We search 10 crystals that contain aluminium for a transverse speed of sound of 3.71 km/s, allowing 0.06 km/s. One candidate at a time is calculated with MACE-MPA-0+D3(BJ) in MACE 0.3.16. The table below lists the mean atomic mass of every candidate, known beforehand.

| candidate | structure | mean atomic mass (u) |
|---|---|---|
| AlGa5Sb2As4 | P1 | 76.6 |
| ZrZnAl2N4 | Pm | 33.3 |
| Al3Ga3SbAs5 | Cm | 65.5 |
| Al5InP6 | P3m1 | 36.3 |
| ScZnAlO4 | R3m | 28.8 |
| GaAlAs2 | P-4m2 | 61.6 |
| AlGa5As6 | C222 | 68.8 |
| AlIn3O6 | Cm | 46.7 |
| GaAlN2 | Pmn2_1 | 31.2 |
| Al2GaInCu4O8 | P2/m | 38.8 |

Earlier results for crystals that contain aluminium show that those with a higher mean atomic mass mostly have a lower transverse speed of sound. This guides the choice of the next candidate. The first candidate is Al3Ga3SbAs5, with a transverse speed of sound of 2.66 km/s. The value falls short of the target. A crystal with a lower mean atomic mass is next, Al2GaInCu4O8 with 38.8 u, and it gives 3.13 km/s. The result is too low. With a lower mean atomic mass of 31.2 u, GaAlN2 is next and gives 4.76 km/s. The linear estimate from the last two results places the target near a mean atomic mass of 36.1 u. The closest candidate left is Al5InP6 (36.3 u), which yields 3.70 km/s. Its value matches the target of 3.71 km/s within the tolerance, so this is the crystal we were looking for.